Choosing the biaxial strain in the (110) plane for a wanted strain normal to the plane of AlSb (zinc blende)

Target: a strain normal to the plane of 1.93 % for AlSb (zinc blende), within 0.20 %. The biaxial strain in the (110) plane is varied in PBE+D3 runs with CP2K. We can run at -3, -1.5, +1.5 and +3 % only.

The search starts at +3 %, which gives −1.56 %.

The current result is too low. This points to −1.5 %, because a crystal that is stretched in a plane usually gets thinner across it, and the run at −1.5 % gives 0.96 %.

A straight line through the last two runs reaches the target at about −3.2 %. The nearest available setting, −3 %, gives 2.06 %.

With this result inside the tolerance, the search is complete.